Calculations with PBEsol in FLEUR were used to find the biaxial strain in the (001) plane at which GeO2 (rutile) has a minimum direct gap of 1.58 eV, within 0.01 eV. Only the settings -1, -0.5, 0, +0.5 and +1 % can be computed.

The first run, at 0 %, gave 1.56 eV. The value was too low, but one run cannot show the direction. We therefore ran a second calculation at +1 % and obtained 1.48 eV. The last run moved away from the target, so we went to the opposite side, at -0.5 %. This gave 1.61 eV. The search ends without a suitable setting. The neighbouring settings -0.5 % and 0 % bracket the target of 1.58 eV. Both results lie outside the tolerance. The nearer result is 1.56 eV, obtained at 0 %. Linear interpolation places the target at about -0.20 %.

The table that follows reports each run in the order of calculation.

| strain (%) | minimum direct gap (eV) |
|---|---|
| 0 | 1.56 |
| 1 | 1.48 |
| -0.5 | 1.61 |